# Searching crystals with the fluorite structure for a wanted lattice parameter a

We look for a crystal with a lattice parameter a of 5.3599 Å, within 0.0700 Å. There are 10 crystals with the fluorite structure to choose from. Each candidate is calculated on its own, with PBE in VASP.

The mean atomic mass of each candidate is already known. It is listed below.

```
candidate,mean atomic mass (u)
CsRe2,168
InSb2,119
IrF2,77
GaIr2,151
IrSe2,117
CO2,15
GeCl2,48
SiSb2,91
PtTe2,150
HfN2,69
```

Which candidate comes next? For crystals with the fluorite structure, earlier results help. A higher mean atomic mass there mostly means a larger lattice parameter a.

First we calculate CsRe2. Its lattice parameter a is 6.3272 Å.

The result is too high. Next comes a crystal with a lower mean atomic mass. We take IrSe2 (117 u) and get 6.1523 Å.

Too high. We move to a lower mean atomic mass and choose IrF2, whose mean atomic mass is 77 u. The result is 5.4716 Å.

A linear estimate from the last two results gives a mean atomic mass of about 70 u. Among the crystals left, HfN2 is nearest, at 69 u. It gives 5.1781 Å.

The search ends here without a match. From the results so far and the search rule, the wanted crystal should have a mean atomic mass between 69 u and 77 u. No untried candidate lies in that range. The closest result was for IrF2, with 5.4716 Å.